Finding the pressure that gives BiSbTe2Se (R3m) a chosen lattice parameter c

This section searches for the pressure that brings the lattice parameter c of BiSbTe2Se (R3m) to 29.272 Å, to within 0.100 Å, using PBE+D3 calculations in CP2K. The choice is limited to 0, 1.5, 3 and 6 GPa, since these are the only settings at which runs can be made.

Starting at 3 GPa, the calculation gives 28.761 Å.

It is known that pressure usually shortens the lattice parameters. As the value obtained so far is too low, the search moves to 1.5 GPa, and the result there is 29.276 Å.

This is within the tolerance of the target, so the search ends after two runs.

An interpolation between the runs places the exact value of 29.272 Å at about 1.51 GPa.